Which of 9 crystals of space group R3m has an effective electron mass of 0.46 mₑ, within 0.02 mₑ? To find out, we calculate the effective electron mass with optB88-vdW in SIESTA 5.4.2, one candidate at a time. The structures themselves come from an earlier relaxation with PBEsol, not from the method used for the properties.

The table below lists the band gap for each candidate, taken from earlier calculations.

| candidate | band gap (eV) |
|---|---|
| Cd5Te4Se | 0.39 |
| Al4As3P | 1.52 |
| LiInH2F2 | 2.15 |
| AlGa4As4P | 0.87 |
| MgAlIn3CdO8 | 1.70 |
| Ga4As3P | 0.65 |
| YScGaInN4 | 0.98 |
| ZnSiN2 | 0.91 |
| MgGa3InCdO8 | 1.97 |

For crystals of space group R3m, earlier results show that the band gap and the effective electron mass mostly rise together, so that a larger band gap goes with a larger effective electron mass. We used this trend to pick the next candidate.

We begin the search with Cd5Te4Se and obtain an effective electron mass of 0.05 mₑ. We need to bring the value up, so the next crystal should have a larger band gap. We pick MgAlIn3CdO8 (1.70 eV) and get 0.23 mₑ. That lies below the target, so we move to LiInH2F2, which has a larger band gap of 2.15 eV. The calculation gives 0.53 mₑ. A straight line through the last two results puts the target at a band gap of about 2.04 eV. Of the candidates left, MgGa3InCdO8 comes nearest, with 1.97 eV, and it gives 0.23 mₑ. In all, four runs were made. Read together with the rule behind the search, their results put the band gap of the wanted crystal between 1.97 eV and 2.15 eV. No remaining candidate has a band gap in that range, so the search ends without a result. The closest was LiInH2F2, at 0.53 mₑ.